What pressure gives Sr2HfTiO6 (P4/mmm) a minimum direct gap of 2.65 eV, within 0.01 eV? PBE calculations in SIESTA provide the answer. Calculations are available only at 0, 3, 6, 9 and 12 GPa.

The first result, at 0 GPa, is 2.48 eV. Too low at the end of the range: the first run leaves only one side to search. Running 3 GPa next gives 2.53 eV.

A straight line through the last two runs reaches the target at about 10.2 GPa. The nearest available setting, 9 GPa, gives 2.61 eV. Through the last two results, a straight line meets the target at about 12.0 GPa, so the next run is at 12 GPa. It gives 2.65 eV. This meets the target of 2.65 eV within the tolerance after four runs.

The table below lists all runs in the order in which they were made.

```
pressure (GPa)	minimum direct gap (eV)
0	2.48
3	2.53
9	2.61
12	2.65
```